The target is a mean nearest-neighbour distance of 2.537 Å for NbP (I4_1md), with a tolerance of 0.002 Å. The setting varied is the biaxial strain in the (001) plane. Each run uses PET-MAD-S 1.6 in UPET 0.3.1. Calculations are available only at -3, -2, -1 and 0 %.

The first run is at -3 %. It gives 2.502 Å. A result that is too low calls for a change of setting. The change is chosen because stretching a crystal usually moves its atoms apart. -1 % is taken next. It yields 2.531 Å. The last step brought the value closer but not close enough. The search continues to 0 %. The result is 2.541 Å. The search ends without a match. The results for the adjacent settings -1 % and 0 % bracket the target of 2.537 Å. Both miss the tolerance. The nearer result is 2.541 Å, from 0 %. A straight line between them crosses the target at about -0.4 %.

The following table repeats the runs from the text. Their order matches the order in which they were made.

| strain (%) | mean nearest-neighbour distance (Å) |
|---|---|
| -3 | 2.502 |
| -1 | 2.531 |
| 0 | 2.541 |